Among 9 crystals that contain bismuth, a crystal with an effective electron mass of 0.121 mₑ, within 0.020 mₑ, is sought. Each effective electron mass comes from an r2SCAN+D3(BJ) calculation in VASP, done one candidate after another.

For the candidates, earlier calculations provide the band gap listed here.

| candidate | band gap (eV) |
|---|---|
| Bi2IClO2 (Pmn2_1) | 2.4 |
| Bi2SeSCl2 (Pmc2_1) | 2.2 |
| Bi2TeSeS (C2/m) | 0.6 |
| BiSCl (Pnma) | 2.2 |
| CuBiSeCl2 (Cmcm) | 0.9 |
| Bi3Sb3Te3Se4S2 (P1) | 0.8 |
| Bi3SbTe4Se2 (Pm) | 0.4 |
| NbBiC2 (P6_3mc) | 0.6 |
| Bi5SbTe4S5 (Cm) | 0.5 |

Earlier results for crystals that contain bismuth show that those with a larger band gap mostly have a larger effective electron mass, and this guides the choice.

First, Bi2IClO2 is calculated, giving 0.548 mₑ.

Too high. Next comes Bi3Sb3Te3Se4S2, whose band gap is smaller at 0.8 eV, and it gives 0.146 mₑ.

Since the result is too high, NbBiC2 is chosen for its smaller band gap (0.6 eV). It gives 0.415 mₑ.

Against the rule of thumb, NbBiC2 lies further from the target, which shows that band gap alone does not decide. The search continues. Bi3SbTe4Se2 follows, as its band gap of 0.4 eV is smaller and the last result was too high. The result is 0.107 mₑ.

With the target of 0.121 mₑ met within the tolerance, this crystal is the one that was looked for.